**Searching crystals that contain bismuth for a target band gap**

Which of 11 crystals that contain bismuth has a band gap of 2.254 eV, within 0.100 eV? The band gap is calculated with HSE06 in the unnamed code, one candidate at a time. The volume per atom of each candidate is known from earlier calculations:

| candidate | volume per atom (Å³) |
|---|---|
| Sc2BiSbS4 (C2) | 24.155 |
| NbBiO4 (P2/c) | 13.153 |
| InBi (zinc blende) | 38.380 |
| ZnBiAsSe (R3m) | 30.091 |
| In2BiSb (P4mm) | 29.801 |
| InAu6Bi5 (R32) | 25.099 |
| Gd2BiO2 (I4/mmm) | 20.915 |
| Ba2TaBiO6 (C2/m) | 15.684 |
| Gd4BiSbO4 (Pmmn) | 20.613 |
| CuBiS2 (I-42d) | 24.712 |
| SrBi2O6 (P-31m) | 15.931 |

Among crystals that contain bismuth, a larger volume per atom has mostly gone with a smaller band gap in earlier results. The search uses this to pick candidates. We start with Sc2BiSbS4. Its band gap comes out as 0.000 eV. The value falls short, so the next choice is NbBiO4, with a smaller volume per atom of 13.153 Å³. It comes out at 3.345 eV. From the last two results, a straight line meets the target at a volume per atom of roughly 16.741 Å³. Among those left, SrBi2O6 is nearest with 15.931 Å³, and its result is 2.921 eV. Through the last two results a straight line suggests a volume per atom near 20.301 Å³. Gd4BiSbO4, at 20.613 Å³, is the nearest of the remaining candidates and gives 0.000 eV. Summary after four runs: the wanted crystal should have a volume per atom somewhere between 15.931 Å³ and 20.613 Å³, going by the results and the rule behind the search. The untried candidates all lie outside this range, so the search ends here. The closest value obtained was 2.921 eV, for SrBi2O6.